**Tuning the volume per atom of AlGa2Sb3 (P3m1) by biaxial strain in the (10-10) plane**

At which biaxial strain in the (10-10) plane does the volume per atom of AlGa2Sb3 (P3m1) reach 29.097 Å³, within 0.060 Å³? PET-MAD-S 1.6 calculations in UPET 0.3.1 answer this. Calculations are available only at -1, 0, +1 and +2 %.

The first run, at -1 %, gives 28.723 Å³. The current result is too low, and stretching a crystal usually gives it more volume. The search therefore moves to +1 %. This gives 29.550 Å³. The last two results, joined by a straight line, point to about -0.1 %. At 0 %, the nearest setting, the result is 29.122 Å³. This is within the tolerance of the target, and the search ends after three runs.